How I found the strain along [11-20] under uniaxial stress for a chosen density in Si3Ge7 (R3m)

To find the strain along [11-20] under uniaxial stress that brings the density of Si3Ge7 (R3m) to 4.53 g/cm³ (within 0.01 g/cm³), I ran a series of PBEsol calculations in VASP. The only settings I can do runs at are -3, -2, -1 and 0 %.

My first run was at 0 %, which gives 4.50 g/cm³. The result so far is too low, and stretching a crystal usually lowers its density. That points to -1 %, and the run there gave 4.53 g/cm³. That meets the target within the tolerance, after two runs.